I looked for a crystal with an entropy at 298 K of 25 J/(K·mol of atoms), within 1 J/(K·mol of atoms), among 14 crystals of space group P2_13, working through them one at a time with PET-OMAD-S in UPET 0.3.1. The following table gives the volume per atom of all the candidates, as found in earlier calculations.

| candidate | volume per atom (Å³) |
|---|---|
| CoAsS | 13.9 |
| IrAsSe | 17.5 |
| NiSbS | 16.8 |
| PdBiSe | 22.0 |
| IrSbTe | 22.0 |
| AlPd | 14.2 |
| PdSi | 13.9 |
| CoSbS | 15.9 |
| CoSi | 10.5 |
| TiSO | 12.9 |
| PdSbS | 19.5 |
| ReSi | 13.5 |
| IrSbS | 18.2 |
| PdAsS | 17.4 |

For crystals of space group P2_13, earlier results show the volume per atom and entropy at 298 K mostly rise together: where the volume per atom is larger, the entropy at 298 K is mostly higher as well. That guided the choice. The first candidate was TiSO, with an entropy at 298 K of 20 J/(K·mol of atoms). Being too low, the result pointed to a crystal with a larger volume per atom. That was CoSbS, at 15.9 Å³, with a result of 26 J/(K·mol of atoms). This time the result was 26 J/(K·mol of atoms) for CoSbS, close enough to 25 J/(K·mol of atoms), and two runs had been enough.